## Which biaxial strain in the (100) plane gives the wanted density for Sc4InN5 (Immm)

At which biaxial strain in the (100) plane does the density of Sc4InN5 (Immm) equal 5.204 g/cm³, within 0.009 g/cm³? Calculations with PET-OMat-S+D3(BJ) in UPET 0.3.1 settle it. Only -0.75, 0, +0.75 and +1.5 % can be used. Other settings are not available for runs.

The search starts at 0 %. The result is 5.256 g/cm³. So far the result is too high. Since stretching a crystal usually lowers its density, the search moves to +0.75 %. That run gives 5.198 g/cm³. This lies within the tolerance. The search took two runs. Interpolated between the runs, the value would be exactly 5.204 g/cm³ at about +0.672 %.